At which pressure does the isotopically pure lattice thermal conductivity at 300 K of CdZnS2 (P-4m2) reach 13.56 W/(m K), within 0.09 W/(m K)? Calculations with PET-MAD-S 1.6+D3(BJ) in UPET 0.3.1 answer this. Runs can be made at 0, 0.5, 1 and 2 GPa only.

At 0 GPa, the first result is 14.26 W/(m K). A result that is too high at an extreme setting leaves settings on one side only. The search therefore continued with 1 GPa. This run gave 13.52 W/(m K). The value is within the tolerance of the target, so the search stopped. Interpolating between the runs, exactly 13.56 W/(m K) corresponds to about 0.946 GPa.